# Volume per atom of ZrHf2S6 (C2/m) as a function of biaxial strain in the (001) plane

The question addressed here is at which biaxial strain in the (001) plane the volume per atom of ZrHf2S6 (C2/m) comes to 22.11 Å³ within 0.10 Å³. Calculations with PBE+D3(BJ) in VASP provide the answer. Runs can be carried out at -3, -1.5, 0, +1.5 and +3 %, and at no other setting.

The opening run is made at -3 % and gives 20.54 Å³. It is known that stretching a crystal usually gives it more volume. As the result so far is too low, the search moves to -1.5 %, where the value is 21.07 Å³.

A linear estimate from the last two results places the target near +1.4 %. The closest setting available, +1.5 %, yields 22.12 Å³. This value lies within the tolerance of the target, so the search stops here.